For Mg2Zn3O5 (R3m), the question was at which biaxial strain in the (0001) plane its volume per atom would equal 11.723 Å³, within 0.020 Å³. It was answered with rigid-ion Morse calculations run in LAMMPS. No runs were possible at settings other than -2.4, -1.6, -0.8 and 0 %.

A first run was made at 0 %, giving 11.834 Å³. The value so far was too high. Since stretching a crystal usually gives it more volume, the next run used −1.6 %, which gave 11.614 Å³. The straight line through the two latest points met the target at about −0.81 %. At −0.8 %, the nearest available setting, the result was 11.725 Å³. That value was close enough to 11.723 Å³, and the search stopped there, having taken three runs.

All runs described above are listed below in the order in which they were carried out.

```
strain (%),volume per atom (Å³)
0,11.834
-1.6,11.614
-0.8,11.725
```